## A search through crystals that contain bismuth for a specific band gap

We have 12 crystals that contain bismuth and want the one whose band gap is 2.846 eV, give or take 0.100 eV. Each candidate is calculated separately with WC in GPAW. Before these calculations, the structures had been relaxed with a different method, r2SCAN. The mean atomic mass of each candidate, known in advance, is listed here.

| candidate | structure | mean atomic mass (u) |
|---|---|---|
| Ca4AlBi | P4mm | 66.0 |
| GeBi2Te2S2 | Imm2 | 115.7 |
| TaVBi2O8 | P2/c | 64.8 |
| AlBiO3 | R3c | 56.8 |
| Bi2Se3 | R-3m | 131.0 |
| BaBi2 | Cmcm | 185.1 |
| CuBiF4 | R-3m | 58.1 |
| Cs2NaBiCl6 | Fm-3m | 71.0 |
| Pb2BiSb3S6O6 | P1 | 70.9 |
| K3BiCl6 | Fm-3m | 53.9 |
| Ca4ZnBi | P4mm | 72.4 |
| Cs2AgBiCl6 | Fm-3m | 79.5 |

For crystals that contain bismuth, previous results suggest that the mean atomic mass and the band gap tend to move in opposite directions. So a candidate with a higher mean atomic mass is likely to have a smaller band gap.

I started with Ca4ZnBi, which gives 0.000 eV. The result is below the target, so I moved to a crystal with a lower mean atomic mass, namely K3BiCl6 (53.9 u). That gives 3.912 eV. The linear estimate through the last two runs is a mean atomic mass near 58.9 u. The best match left is CuBiF4, with 58.1 u, giving 0.814 eV. Too low. A lower mean atomic mass should help, so AlBiO3 is next, with a mean atomic mass of 56.8 u, and it gives 2.821 eV. So this crystal is the one, found after four runs.